# Data on GeBiSbTe4 (single layer): band gap versus strain along a shortest lattice vector under uniaxial stress

The search described below seeks the strain along a shortest lattice vector under uniaxial stress at which GeBiSbTe4 (single layer) has a band gap of 0.28 eV, within 0.01 eV, with every run done with PBEsol in VASP 6.6.1. Runs are available at -1.5, 0, +1.5 and +3 % and at no other settings, which means the setting in question can only be one of these.

At −1.5 %, the first value obtained is 0.37 eV.

The first run sat at one end of the available settings, and its value came out too high. That left settings on one side only, so the search moved to 0 %, which gave 0.35 eV.

The last step went in the right direction but not far enough, so the next run goes further, to +1.5 %, and gives 0.28 eV.

The result is within the tolerance of the target, which concludes the search.